We want to find the pressure at which RbPbI2Br (P4/mmm) has a lattice parameter a of 6.01 Å, allowing 0.02 Å either way. Each run is a calculation with PBEsol in GPAW 26.7.0. Runs are available at 0, 1, 2, 3 and 4 GPa and at no other settings.

Our starting point is 2 GPa, which gives 6.09 Å.

The value so far is too high. We know that pressure usually shortens the lattice parameters, so the next setting to try is 3 GPa. It gives 6.02 Å.

That is within the tolerance, and no further runs are needed.